Among 12 films that contain oxygen, one with an ionisation energy of 7.168 eV is sought. The tolerance is 0.200 eV. Candidates are calculated one after another with PBEsol in GPAW 26.7.0. For each candidate, the mean nearest-neighbour distance is already known from previous calculations. The table collects these values.

| candidate | crystal structure | film | mean nearest-neighbour distance (Å) |
|---|---|---|---|
| HfO2(100) | – | 7 Å, O at the surface | 2.016 |
| ZrO2(100) | P4_2/nmc | 9.0 Å | 2.047 |
| Sr2HfTiO6(100) | I4/m | 11.2 Å | 2.046 |
| CsReO4(001) | I4_1/amd | 7.3 Å | 1.942 |
| GeO2(001) | P4_12_12 | 5.4 Å | 1.722 |
| CsCuO(100) | Cmcm | 5.9 Å | 2.161 |
| Sr2TiO4(001) | I4/mmm | 6.3 Å | 2.150 |
| CsCNO(100) | Pnma | 3.9 Å | 1.642 |
| Sc2O3(0001) | R-3c | 9.4 Å | 2.018 |
| La2O3(10-11) | P-3m1 | 8.9 Å | 2.278 |
| Sc2TaNbO8(001) | Immm | 10.3 Å | 1.969 |
| SiGeO4(010) | Pmn2_1 | 8.7 Å | 1.798 |

Among films that contain oxygen, a larger mean nearest-neighbour distance mostly goes with a lower ionisation energy. The search uses this to pick candidates.

1. The first candidate is ZrO2(100). Its ionisation energy comes out as 5.144 eV.
2. This is below the target. The next crystal is CsReO4(001), whose mean nearest-neighbour distance of 1.942 Å is smaller. It gives 7.373 eV.
3. A linear estimate gives about 1.952 Å for the mean nearest-neighbour distance. Among the remaining crystals, Sc2TaNbO8(001) at 1.969 Å is nearest. It gives 7.065 eV.

This value is close enough to the target. No further crystal is checked.